InSb (P4/mmm) with the pressure varied to match a required lattice parameter a

The exercise asked at which pressure the lattice parameter a of InSb (P4/mmm) reached 3.021 Å, within 0.001 Å. Calculations with PET-MAD-S 1.6 in UPET 0.3.1 were used to answer it. Only 0, 0.5, 1 and 1.5 GPa were open to calculation, so the answer had to be chosen from among these values.

The search started with a run at 0.5 GPa, which gave 3.038 Å. The result so far was too high. Since pressure usually shortens the lattice parameters, the next run used 1 GPa, which gave 3.029 Å. From the last two runs, a linear estimate put the target at about 1.44 GPa. The nearest setting we could use was 1.5 GPa. It gave 3.021 Å. The result was close enough to 3.021 Å, within the tolerance, and the search stopped here.